# Crystals of four elements screened for a target maximum zone-centre phonon frequency without LO shift

Calculations with PET-OMat-S in UPET are used to identify which of 11 crystals of four elements has a maximum zone-centre phonon frequency without LO shift of 598.0 cm⁻¹, to within 20.0 cm⁻¹. They are done one candidate at a time. The following table gives the mean nearest-neighbour distance of the candidates, as obtained in earlier calculations.

| candidate | structure | mean nearest-neighbour distance (Å) |
|---|---|---|
| Ni6Cu2PdSn3 | P-3m1 | 2.5498 |
| AlIn7AsN7 | Pm | 2.1426 |
| MnInNiAu | F-43m | 2.7527 |
| ZrHfTiN3 | I4mm | 2.1945 |
| ZrHfTi3N5 | Imm2 | 2.1587 |
| ScBBi2O6 | R3 | 1.8246 |
| BaNa2BrN | P4/mmm | 2.6965 |
| Hf2VMn4W | R-3m | 2.6171 |
| Hf2CoPt3Si4 | C222 | 2.4471 |
| BaCuSnTe4 | I-4 | 2.8125 |
| Ba3NiP2O | P4/mmm | 2.5260 |

In earlier results for crystals of four elements, the mean nearest-neighbour distance and the maximum zone-centre phonon frequency without LO shift mostly move in opposite directions: a larger mean nearest-neighbour distance goes with a lower maximum zone-centre phonon frequency without LO shift. This is used to select the next candidate. The first candidate is ZrHfTi3N5, and its maximum zone-centre phonon frequency without LO shift comes out as 565.8 cm⁻¹. Since the value lies below the target, AlIn7AsN7 follows, with its smaller mean nearest-neighbour distance of 2.1426 Å. It yields 602.2 cm⁻¹. The result falls within the tolerance, and the search among the crystals stops here after two runs.